Task: find the pressure that gives Nb5Si3 (P6_3/mcm) a lattice parameter a of 7.541 Å, within 0.005 Å. The answer comes from PBE calculations done in GPAW. The available settings are 0, 2, 4, 6 and 8 GPa, and no others can be run.

At 0 GPa, the first value is 7.564 Å. The current result is too high, and pressure usually shortens the lattice parameters. The search therefore continues with 2 GPa, which gives 7.539 Å. This is within the tolerance. The search is complete. Between the runs, the value would be exactly 7.541 Å at about 1.84 GPa, by interpolation.